**Finding a crystal with a given formation energy among crystals of space group Pmmm**

Below, 15 crystals of space group Pmmm are examined one at a time until one has a formation energy within 0.030 eV/atom of -0.164 eV/atom. Each formation energy is calculated with PBEsol in Quantum ESPRESSO 7.5.

Each candidate's mean atomic mass is known in advance and appears in the table below.

| candidate | mean atomic mass (u) |
|---|---|
| Mn3Ga2Co3N2 | 50.91 |
| MnCoNi5Cu | 58.86 |
| Zr2TaMoB8 | 45.49 |
| TaCoAgRu | 112.21 |
| Fe3Ni5PdPt3 | 96.06 |
| Al7Rh | 36.47 |
| Ti2SiGe | 49.11 |
| Ti2TaAl3 | 59.60 |
| HfTi2NbSi4 | 59.93 |
| Fe2CoPd | 69.26 |
| FeNi2Pt | 92.08 |
| MnCoNi5Pt | 75.30 |
| W3MoO12 | 52.47 |
| Ca3La3Sn2 | 96.80 |
| MnCoNi3Pt3 | 109.40 |

Earlier results for crystals of space group Pmmm show that those with a higher mean atomic mass mostly have a higher formation energy. This guides the choice of the next candidate.

The first candidate is TaCoAgRu, whose formation energy comes out at 0.062 eV/atom. The result lies above the target, so the search moves to a lower mean atomic mass. Ca3La3Sn2, at 96.80 u, gives -0.442 eV/atom. From a linear estimate based on the last two results, the target should lie at a mean atomic mass of roughly 105.30 u. We take MnCoNi3Pt3, whose mean atomic mass of 109.40 u is nearest, and get -0.146 eV/atom. That matches the target of -0.164 eV/atom, so this crystal is the one sought.